We look for the share of Al replaced by Ga at which the lattice parameter a of ScAlN2 (P4/mmm) equals 3.0627 Å, allowing a tolerance of 0.0030 Å. The answer comes from calculations with MACE-MPA-0 in MACE 0.3.16. Keep in mind that runs exist only for 0, 33.3, 66.7 and 100 %, so the answer must be one of these settings.

We begin at 100 %, where the calculation gives 3.1285 Å. The search began at one boundary of the settings, where the value proved too high. Moving to the only side left, it tries 66.7 % and finds 3.0858 Å. A straight line through the last two runs reaches the target at about 49 %. The nearest available setting is 33.3 %, which gives 3.0808 Å. Going on in the same direction, the next calculation is at 0 %. It gives 3.0628 Å. That result is close enough to the target of 3.0627 Å, and no further runs are needed.